# Adjusting the biaxial strain in the (001) plane to set the minimum direct gap of Y3ScIn2N6 (Pmmm)

The aim here is to find the biaxial strain in the (001) plane at which Y3ScIn2N6 (Pmmm) has a minimum direct gap of 0.50 eV, to within 0.02 eV, using r2SCAN in GPAW 26.7.0. The choice is restricted to the settings 0, +1, +2 and +3 %, since runs are possible at these values only.

At 0 %, the starting point, the result is 0.80 eV.
Next came +1 %, which gave 0.72 eV. It was chosen because the first run, made at the outermost setting, had produced a value that was too high, leaving only the settings on one side.
From a linear estimate based on the last two runs, the target lies at about +3.7 %. Running at +3 %, the nearest available setting, yields 0.49 eV.
That is within the tolerance, so the search stops here.

For reference, every run described above is collected in the following table, in the order it was carried out.

```
strain (%)  minimum direct gap (eV)
0                              0.80
1                              0.72
3                              0.49
```